Which pressure yields the wanted maximum zone-centre phonon frequency without LO shift for YRh2Si2 (I4/mmm)

The maximum zone-centre phonon frequency without LO shift of YRh2Si2 (I4/mmm) should come to 485.0 cm⁻¹, within 2.0 cm⁻¹. The pressure that achieves this is sought with PBEsol in VASP. The available settings are 0, 2, 4 and 6 GPa, and nothing in between can be run.

At 0 GPa, the first result is 458.3 cm⁻¹. Already at an end of the range, the first run gave a value that is too low. That leaves settings on one side only. Next is 4 GPa, which gives 483.9 cm⁻¹. That meets the target: 4 GPa, with 483.9 cm⁻¹, after two runs.